We look for the biaxial strain in the (001) plane that brings the density of VMn (CsCl type) to 7.427 g/cm³, allowing a tolerance of 0.020 g/cm³. The calculations use PET-OMat-S in UPET 0.3.1. Since calculations could be done at -3, -2, -1 and 0 % only, the question must be answered among these values.

The first run, at -1 %, gives 7.528 g/cm³.

0 % is the next choice: the value is too high, and stretching a crystal usually lowers its density. It yields 7.417 g/cm³. That is close enough to 7.427 g/cm³, and the search stops after two runs.